## Matching a wanted minimum direct gap among crystals that contain lanthanum

The question is which of 11 crystals that contain lanthanum reaches a minimum direct gap of 3.49 eV, within 0.10 eV. We answer it by calculating one candidate after the other with AM05 in Quantum ESPRESSO. We did not relax the structures with the same method: that step had already been done with r2SCAN.

Each candidate's mean atomic mass is already available. The table below collects these values.

```
candidate,mean atomic mass (u)
La2Si2O7 (P2_1/m),40.5
LaTaN2O (Fmmm),72.8
La2ScGaO6 (Fm-3m),48.8
LaYO3 (C2/m),55.2
LaYSc2O6 (P4/mmm),41.4
La2ScAlO6 (P4/mmm),44.6
LaYAl2O6 (P4/mmm),37.8
LaCuSO (P4/nmm),62.6
La2Se2S (P-3m1),93.6
LaCuSeO (P4/nmm),74.4
LaHfNO2 (Pmma),72.7
```

Earlier results for crystals that contain lanthanum show that those with a higher mean atomic mass mostly have a smaller minimum direct gap. We use this to guide the choice.

The search opens with LaCuSO. Its minimum direct gap is 1.63 eV. We fall short of the target, so the next candidate is LaYAl2O6, with a lower mean atomic mass of 37.8 u. Its result is 3.47 eV. That is close enough to the target of 3.49 eV, so this crystal is our answer.